The task: among 14 crystals of space group P1, find a crystal with a mean nearest-neighbour distance of 2.75 Å, within 0.03 Å. VASP with PBEsol calculates one candidate after another. The table below lists the mean atomic mass of each candidate, which is already known:

```
candidate       mean atomic mass (u)
V4AlGaBi2O16                    40.6
Na2Ga2SiGe3O12                  31.2
Al3Ga2InAs4P2                   58.1
HfW3Se8                        113.5
ScGa4In3N8                      48.8
ZrHf2Si3O12                     40.2
Al4Cu4TeSe3S4                   53.4
K4Zn3CdO6                       40.1
LiAgCO3                         29.1
TiGe2S2O4                       35.7
Ta3Nb3P4N2                      81.1
Sn6TeSe3S4                      86.1
AlInB6As4P4                     39.4
Zr3Hf3O2                       105.1
```

Earlier results for crystals of space group P1 guide the search. In these crystals, the mean nearest-neighbour distance is mostly larger when the mean atomic mass is higher.

The search starts with K4Zn3CdO6, whose mean nearest-neighbour distance comes out as 2.16 Å.

Too low, so we pick a crystal with a higher mean atomic mass, namely Sn6TeSe3S4 at 86.1 u. It yields 2.73 Å.

That matches the target of 2.75 Å, and the search stops after two runs.